This section determines the biaxial strain in the (010) plane at which HfTi2NiSi4 (Pm) has a density of 6.427 g/cm³, to within 0.010 g/cm³, using PBEsol calculations in VASP. I could run the calculations only at the following settings: -3, -2, -1 and 0 %.

The first run, at -3 %, gave 6.625 g/cm³. It is known that stretching a crystal usually lowers its density. Because the current value was too high, this pointed to -1 % as the next setting, and the run there gave 6.495 g/cm³. From a straight line through the previous two runs, I estimated about 0.0 %. The nearest setting available was 0 %, where the value came out as 6.428 g/cm³. This is within the tolerance, so the search ended there after three runs.